Which of the 9 crystals with the cubic perovskite structure has an elastic constant C11 of 287 GPa, to within 10 GPa? The elastic constant C11 is calculated for one candidate at a time with CHGNet 0.3.0 in the chgnet package. Earlier calculations give the following values of mean nearest-neighbour distance for the candidates.

| candidate | mean nearest-neighbour distance (Å) |
|---|---|
| CsGeI3 | 3.2578 |
| SrRuO3 | 2.1566 |
| BaNbO3 | 2.2484 |
| CaSnO3 | 2.2018 |
| PbZrO3 | 2.2799 |
| SrSnO3 | 2.2277 |
| CsSnF3 | 2.5801 |
| HfPbO3 | 2.2490 |
| MgSnO3 | 2.1813 |

Earlier results for crystals with the cubic perovskite structure show that those with a larger mean nearest-neighbour distance mostly have a lower elastic constant C11, and this guides the choice of the next candidate. We begin with CsGeI3, which gives 25 GPa. Since the value is too low, PbZrO3 is tried next because of its smaller mean nearest-neighbour distance of 2.2799 Å. Its result is 268 GPa. Drawing a straight line through the two most recent results points to a mean nearest-neighbour distance near 2.2034 Å. We therefore try CaSnO3 (2.2018 Å) and obtain 328 GPa. A linear estimate from the last two results suggests a mean nearest-neighbour distance of roughly 2.2552 Å. The nearest remaining candidate is HfPbO3, at 2.2490 Å, which yields 290 GPa. The value is close enough to 287 GPa, so this is the crystal required.